A wanted effective electron mass among crystals of space group R3m: search notes

Among 12 crystals of space group R3m, I want the one whose effective electron mass comes to 0.21 mₑ within 0.02 mₑ. The effective electron mass is calculated with mBJ in VASP, candidate by candidate. The structures were relaxed beforehand with PBE, not with the method used here. The band gap of every candidate is known from earlier calculations. I list them here.

| candidate | band gap (eV) |
|---|---|
| SnPbTeS | 0.67 |
| HfSiC2 | 1.95 |
| Mg2Zn3O5 | 3.10 |
| InAlN2 | 1.34 |
| GeSe | 0.67 |
| LiGaS2 | 2.49 |
| Al3InP4 | 1.93 |
| ZrGe2N4 | 1.76 |
| Sc2GaIn2N5 | 2.63 |
| Al2AsP | 2.15 |
| ZrSnPb2O6 | 3.89 |
| CsRbCl2O6 | 7.06 |

My choice follows earlier results for crystals of space group R3m, in which a larger band gap mostly came with a larger effective electron mass.

I begin with Al3InP4 and get 0.39 mₑ.

The result is too high. Next is InAlN2, with a band gap of 1.34 eV, which is smaller. It gives 0.22 mₑ.

That is the one. I stop here.